**Search among crystals that contain aluminium for a set minimum direct gap**

Goal: among 9 crystals that contain aluminium, find one with a minimum direct gap of 3.3 eV (tolerance 0.1 eV). Each candidate is calculated separately in the unnamed plane-wave code at the HSEsol level. Geometries come from an earlier relaxation with PBE. The mean atomic mass, already known, is listed for each candidate:

| candidate | structure | mean atomic mass (u) |
|---|---|---|
| Al2HgS4 | P-42m | 55 |
| AlGaCu2O4 | P-3m1 | 36 |
| Al2SbP | R3m | 52 |
| Ti2AlNi2P | R3m | 45 |
| Sc3AlN4 | I4/mmm | 27 |
| ZnAlInO4 | R3m | 39 |
| AlGa4As5 | I-4m2 | 68 |
| NbAlO4 | C2/m | 31 |
| Al3In2N5 | R-3m | 38 |

Choice of candidate uses a trend from earlier results: among crystals that contain aluminium, those with a higher mean atomic mass mostly have a smaller minimum direct gap. Run 1 is AlGaCu2O4. Result: 4.0 eV. Since the value is too high, a crystal with a higher mean atomic mass is chosen next. This is ZnAlInO4, with 39 u, and it gives 3.4 eV. Close enough to 3.3 eV, so this crystal is the answer. Stopped after two runs.